Using the unnamed code with r2SCAN, candidates from 12 crystals that contain gallium are calculated one by one until the band gap matches 1.8 eV within 0.2 eV.

Earlier calculations give the mean nearest-neighbour distance of each candidate, listed in the table below.

```
candidate,mean nearest-neighbour distance (Å)
Ga4Ag3 (I4/mmm),2.88
Y3Al2GaIn2N8 (Cm),2.16
AlGa2As3 (I-4m2),2.45
GaInN2 (P-4m2),2.02
YGaO3 (R3c),2.00
NbGaO4 (C2/m),1.88
Ga3InN (Pm-3m),2.38
AlGa7As8 (Pm),2.45
Ga2InBSb4 (P3m1),2.54
GaCu2BS4 (I-42m),2.08
AlGaInP3 (P1),2.39
Gd3GaO6 (Cm),2.07
```

To pick the next candidate, we use a trend seen in earlier results for crystals that contain gallium: a larger mean nearest-neighbour distance mostly comes with a smaller band gap.

As a first candidate, Ga2InBSb4 gives 0.0 eV. With the value below the target, Y3Al2GaIn2N8 is chosen for its smaller mean nearest-neighbour distance of 2.16 Å. It yields 1.7 eV. Since the result lies within the tolerance, the search is over and this crystal is the one sought.